The question is which share of S replaced by Se brings the mean nearest-neighbour distance of InS (R-3m) to 2.647 Å, within 0.006 Å. Each run uses rev-vdW-DF2 in VASP 6.6.1. Only the settings 0, 12.5, 62.5, 87.5 and 100 % are available for runs.

Run one: 62.5 %, with 2.596 Å. That is too low, and one run does not show which way to go. A second run at 12.5 % gives 2.554 Å.

Wrong direction. The next run, at 87.5 % on the other side, gives 2.643 Å. That meets the target of 2.647 Å within tolerance. The search stops here, after three runs.